For NiPt7Si4Ge4 (Pm), we seek the biaxial strain in the (001) plane giving a volume per atom of 16.00 Å³, with a tolerance of 0.01 Å³, from PBE calculations carried out in VASP 6.6.1. Calculations are available only at 0, +0.5, +1 and +1.5 %.

The first run, at 0 %, gives 15.77 Å³. It is known that stretching a crystal usually gives it more volume. As the result was too low, the search moved to +0.5 % and obtained 15.85 Å³. The linear estimate from the last two runs places the target near +1.44 %. We run at +1.5 %, the closest available setting, and obtain 16.00 Å³. With this, the search for 16.00 Å³ is complete after three runs.